### Searching films that contain nickel for a wanted density of states near the Fermi level

Our aim was to find a candidate among 14 films that contain nickel with a density of states near the Fermi level within 0.02 states/eV per atom of 0.51 states/eV per atom. The calculations were done one crystal at a time in CP2K 2026.2 with optB88-vdW. The table below lists the mean nearest-neighbour distance of each candidate, taken from earlier calculations.

| candidate | crystal structure | film | mean nearest-neighbour distance (Å) |
|---|---|---|---|
| NiCu5(100) | C2/m | 8.2 Å | 2.52 |
| Ni5Pd5Pt2Si5Ge3(100) | – | 8 Å, Pt at the surface | 2.35 |
| Al2NiCuAg(001) | – | 9 Å, Ni at the surface | 2.41 |
| HfTiNi2(001) | – | 8 Å, Ti at the surface | 2.48 |
| NiSi(001) | – | 11 Å, Ni at the surface | 2.28 |
| AlNi(110) | CsCl type | 4.1 Å | 2.49 |
| HfNi(001) | – | 8 Å, Hf at the surface | 2.57 |
| NiPt2IrSi4(100) | – | 7 Å, Ni at the surface | 2.34 |
| Ni3PdSi4(001) | – | 11 Å, Pd at the surface | 2.29 |
| Ni3IrSi4(001) | – | 11 Å, Ir at the surface | 2.30 |
| Ta2Ni5Pd5Si5Ge3(100) | – | 8 Å, Ta at the surface | 2.39 |
| CoNi3Si4(001) | – | 11 Å, Co at the surface | 2.28 |
| HfNi3Si4(001) | – | 11 Å, Hf at the surface | 2.34 |
| Zr2Ni5Pd5Si5Ge3(100) | – | 8 Å, Zr at the surface | 2.40 |

Previous results for films that contain nickel suggest that the mean nearest-neighbour distance and the density of states near the Fermi level tend to rise together: a larger mean nearest-neighbour distance mostly means a higher density of states near the Fermi level. We let this guide our choice.

1. For NiPt2IrSi4(100), our first candidate, we get a density of states near the Fermi level of 0.43 states/eV per atom.
2. The value is below the target, so we picked Ta2Ni5Pd5Si5Ge3(100), which has a larger mean nearest-neighbour distance (2.39 Å). Its result is 0.51 states/eV per atom.

That is close enough, so this is the one.